We have 13 thallium-doped crystals. We want one with a substitution energy of 2.5 eV, give or take 0.1 eV. Each candidate is calculated separately with MACE-MPA-0 in MACE. First, the known values. Earlier calculations give each candidate's change in volume per atom, as listed here.

| candidate | crystal structure | defect | change in volume (%) |
|---|---|---|---|
| BaIn2O4 | P2_1/m | Tl-doped, cell of 28 atoms | 1.22 |
| In4CuAg3Te8 | P-4 | Tl-doped, cell of 32 atoms | 0.36 |
| MgPb2Te2Se | P3m1 | Tl-doped, cell of 24 atoms | 0.15 |
| NiSi3P4 | Fmm2 | Tl-doped, +0.75% biaxial strain in the (110) plane, cell of 32 atoms | 1.80 |
| WSi2 | P6_222 | Tl-doped, cell of 27 atoms | 2.60 |
| Zn3AlInO6 | R3m | Tl-doped, cell of 44 atoms | 2.16 |
| Ge7Sn | Amm2 | Tl-doped, cell of 32 atoms | 0.62 |
| Lu2CdS4 | spinel | Tl-doped, cell of 28 atoms | 2.40 |
| Al2HgS4 | spinel | Tl-doped, cell of 28 atoms | 0.90 |
| MgZnCd2TeS3 | Pm | Tl-doped, cell of 32 atoms | 1.13 |
| SnPb3S4 | P4/mmm | Tl-doped, cell of 32 atoms | 0.50 |
| SiB3 | Imma | Tl-doped, cell of 64 atoms | 1.52 |
| Rb2KGaF6 | Fm-3m | Tl-doped, cell of 40 atoms | 2.12 |

Earlier results give us a hint for thallium-doped crystals. Those with a larger change in volume per atom mostly have a higher substitution energy as well. We let this guide the choice.

Take Tl-doped MgZnCd2TeS3 first. It gives 1.2 eV. That is too low. So we want a crystal whose change in volume per atom is larger. We take Tl-doped Rb2KGaF6, with a change in volume per atom of 2.12 %. It gives 2.4 eV. This is close enough to 2.5 eV. So this crystal is the one we wanted.